We want to find the biaxial strain in the (001) plane at which Si3GeO8 (Immm) has a strain normal to the plane of 0.23 %, give or take 0.05 %. To get there, we run PBEsol in VASP 6.6.1. We can only run it at -1.5, -0.75, +0.75 and +1.5 %, so those are the settings to pick from.

At +0.75 %, the result is -0.22 %. So far the result is too low. The physics helps here: a crystal that is stretched in a plane usually gets thinner across it. Following that, we pick -1.5 %, which comes out at 0.47 %.

A linear estimate based on the last two runs says about -0.72 %. The nearest setting we have is -0.75 %, giving 0.23 %. This is close enough to 0.23 %, within the tolerance, so the search is done after three runs.

Putting all of those runs in one place, in order, gives the following table.

| strain (%) | normal strain (%) |
|---|---|
| 0.75 | -0.22 |
| -1.5 | 0.47 |
| -0.75 | 0.23 |